Which biaxial strain in the (010) plane gives ZnCdSeS (Pmm2) a mean nearest-neighbour distance of 2.4869 Å, to within 0.0020 Å? SevenNet-l3i5 runs in SevenNet 0.13.0 settle this. Only the settings -1, 0, +1 and +2 % are available for runs.

First run: 0 %, giving 2.4649 Å. The result so far is too low. As stretching a crystal usually moves its atoms apart, the search moves to +1 %, which yields 2.4753 Å. The last two runs give a linear estimate of about +2.1 %. At +2 %, the nearest available setting, the result is 2.4864 Å. The result is close enough to 2.4869 Å, and the search is complete after three runs.